**Choosing the biaxial strain in its plane that gives PbSe (single layer) a target ionisation energy**

The aim is to find the biaxial strain in its plane at which the ionisation energy of PbSe (single layer) reaches 4.341 eV within 0.020 eV. Each run uses PBEsol in VASP. Only the settings -2, -1, 0, +1 and +2 % are available for calculation.

The search starts at 0 %, which gives 4.421 eV.
Too high a value results. A second run at −2 % is made to find the direction and gives 4.166 eV.
Drawing a straight line through the last two runs gives about −0.6 %. At −1 %, the nearest available setting, the result is 4.298 eV.
The results for −1 % and 0 % lie on either side of the target of 4.341 eV. These two settings are neighbours in the available set. Both results miss the tolerance. The nearer one belongs to −1 % and equals 4.298 eV. The target would be reached at about −0.7 % on a straight line between them.